Locating a target ionisation energy among films that contain arsenic

Calculations with WC in SIESTA 5.4.2 are made for one candidate at a time, to find which of 13 films that contain arsenic has an ionisation energy of 5.451 eV within 0.030 eV. All calculations were performed on structures relaxed with PBE.

Earlier calculations give the following values of the band gap for the candidates.

```
candidate           crystal structure    film  band gap (eV)
Al2In3As2P3(11-20)                R3m   4.1 Å           1.93
Ga2InAs3(11-20)                  P3m1   4.2 Å           1.62
AlInBAs3(11-20)                  P3m1   3.9 Å           1.46
Ga2AsP(11-20)                     R3m   6.0 Å           0.38
AlBSbAs(11-20)                    R3m   3.9 Å           1.17
Rb3As(0001)                  P6_3/mmc   5.4 Å           0.28
AgBiAsI(11-20)                   P3m1   4.3 Å           1.17
In6Sb3AsP2(10-10)                P31m  13.4 Å           0.47
Ga4InAs5(100)                    Imm2   4.1 Å           1.61
Ga5Sb4As(100)                    Imm2   4.3 Å           1.10
GaAlAs2(11-20)                    R3m   8.1 Å           1.12
GaIn2As2N(100)                   Imm2   7.8 Å           0.76
ZnGeAsP(11-20)                    R3m   4.0 Å           1.13
```

Among films that contain arsenic, a higher ionisation energy is mostly seen where the band gap is larger, according to earlier results. This guides the selection. The search starts with Ga2InAs3(11-20), giving 5.180 eV. Too low a value is obtained, so the search moves to a larger band gap. For Al2In3As2P3(11-20), with 1.93 eV, the result is 5.444 eV. This crystal matches the target of 5.451 eV, and the search is stopped.